Among 14 crystals that contain oxygen, a crystal with a minimum direct gap of 6.091 eV, within 0.200 eV, is sought. Each minimum direct gap comes from a PBEsol+D3(BJ) calculation in GPAW 26.7.0, done one candidate after another. Each candidate's mean nearest-neighbour distance, known from earlier calculations, is given in the following table.

| candidate | structure | mean nearest-neighbour distance (Å) |
|---|---|---|
| SiGeO4 | I4_1md | 1.792 |
| LiGaO2 | Cmmm | 1.895 |
| Al2O3 | R-3c | 1.860 |
| SiO2 | fluorite | 1.965 |
| ZnO | rock salt | 2.118 |
| Mg2SiO4 | spinel | 1.782 |
| AlAgO2 | P6_3/mmc | 1.955 |
| ZnO | P4_2/mnm | 1.927 |
| AlAuO2 | P6_3/mmc | 1.965 |
| B6O | R-3m | 1.567 |
| SiO2 | Fd-3m | 1.616 |
| ZnO | wurtzite | 1.958 |
| AlHO2 | Pmn2_1 | 1.359 |
| CO2 | Fd-3m | 1.366 |

For crystals that contain oxygen, earlier results indicate that the minimum direct gap is mostly smaller where the mean nearest-neighbour distance is larger, which informs the choice of candidate. Starting with SiO2 (Fd-3m), the minimum direct gap comes out as 5.462 eV. Since the result is too low, CO2 is chosen for its smaller mean nearest-neighbour distance (1.366 Å). It gives 3.991 eV. The result for CO2 moved away from the target, against the rule of thumb, so mean nearest-neighbour distance is not all that counts. The search goes on. Since the result is too low, AlHO2 is chosen for its smaller mean nearest-neighbour distance (1.359 Å). It gives 6.114 eV. The search is complete, since this crystal's result is within the tolerance.